The question is which of the 10 crystals that contain nickel reaches a maximum atomic spin moment of 2.05 μB within 0.09 μB. Each candidate gets its own calculation with r2SCAN in Quantum ESPRESSO. Before these calculations, all crystal structures had been relaxed with PBEsol.

For each candidate, the density of states near the Fermi level is already known from earlier calculations. The values follow.

```
candidate          DOS within 0.2 eV of the Fermi level (states/eV per atom)
Fe2NiPt (I4/mmm)                                                       0.564
Co2NiAg (P4/mmm)                                                       0.980
Mn2NiPt (P4/mmm)                                                       0.315
NiPd (P-3m1)                                                           1.624
FeNiB2 (Amm2)                                                          0.291
Ni2Pt (CdI2 type)                                                      1.262
Mn2FeNi (P4mm)                                                         0.925
NbCoNiIr (Pmmm)                                                        0.343
Ni2PdPt (Pmm2)                                                         1.269
CoNi3 (P6_3/mmc)                                                       1.239
```

Among crystals that contain nickel, those with a higher density of states near the Fermi level mostly have a smaller maximum atomic spin moment. Earlier results show this. The search uses it.

1. First comes NiPd, with a maximum atomic spin moment of 0.89 μB.
2. Since this falls short of the target, the search moves to a lower density of states near the Fermi level. Co2NiAg has 0.980 states/eV per atom and gives 2.07 μB.

This is the crystal that was sought. The search ends.